At which thickness of a film with (100) faces does VWN2 (Imm2) have a mean nearest-neighbour distance of 2.042 Å? Tolerance 0.002 Å. Runs use PBEsol in the unnamed code. Settings are limited to 5.6, 7, 8.4 and 9.8 Å. Other values cannot be run.

Run 1, at 5.6 Å, gives 2.009 Å. The first run used the setting at one end of the range. Its value was too low. Only settings on one side are left, so 8.4 Å is next. It gives 2.042 Å. 8.4 Å works. Value 2.042 Å, on target. Two runs in all.